**Tuning the lattice parameter a of Nb3Te (Pm-3n) by share of Te replaced by Se**

The share of Te replaced by Se required for Nb3Te (Pm-3n) to have a lattice parameter a of 5.2894 Å, within a tolerance of 0.0020 Å, is found through a series of SevenNet-l3i5 calculations in SevenNet. Runs can be carried out at 0, 6.25, 12.5 and 25 %, and at no other setting.

At 6.25 %, the initial run gives 5.2936 Å.

To learn which way to move from a value above the target, a second calculation is carried out at 12.5 %. It gives 5.2839 Å. The search ends without a setting that satisfies the tolerance. The results for 6.25 % and 12.5 %, adjacent among the available settings, bracket the target of 5.2894 Å without falling within the tolerance of it. The closest result is 5.2936 Å, obtained with 6.25 %. A straight line between the two results meets the target near 9.0 %.